We search 13 films that contain silicon for an ionisation energy of 4.2 eV, allowing 0.1 eV either way. One candidate at a time, the ionisation energy is calculated with LDA in SIESTA 5.4.2. The atomic positions and cell shapes were relaxed in advance, using PBEsol. For each candidate, the band gap is already known from earlier calculations. The values are collected in the following table.

| candidate | crystal structure | film | band gap (eV) |
|---|---|---|---|
| SiGe3(010) | Imm2 | 19.6 Å, H-capped | 0.183 |
| Si3Ge(11-20) | P3m1 | 7.7 Å, H-capped | 1.621 |
| MgSiO3(001) | C2/m | 16.5 Å | 2.700 |
| Si3SnC4(11-20) | P3m1 | 6.4 Å | 0.699 |
| Mg2BeSi3N6(110) | – | 10 Å, Be at the surface | 2.648 |
| Y2Si2O7(110) | C2/m | 10.7 Å | 4.289 |
| SiO2(0001) | P3_121 | 5.5 Å | 3.487 |
| Si5Sn(100) | I-4m2 | 5.9 Å, H-capped | 0.993 |
| Si3Sn(11-20) | P3m1 | 6.0 Å, H-capped | 2.001 |
| Mg2HgSi3N6(110) | – | 10 Å, Hg at the surface | 2.251 |
| In2Si2O7(110) | C2/m | 5.2 Å | 1.891 |
| TiSiC2(11-20) | R3m | 7.9 Å | 0.638 |
| CaAl2Si2(11-20) | P-3m1 | 8.3 Å | 0.334 |

We can use what earlier results tell us about films that contain silicon. In these, the ones with a larger band gap mostly also have a higher ionisation energy, and this steers the search.

Our first calculation is for Mg2BeSi3N6(110), with a result of 6.5 eV.

The result is above the target. We therefore move to a smaller band gap and try Si3SnC4(11-20) (0.699 eV), which gives 5.4 eV.

Too high. The next candidate should have a smaller band gap, so we pick SiGe3(010), with 0.183 eV, and get 4.2 eV.

That makes this crystal the one we wanted, and the search is done.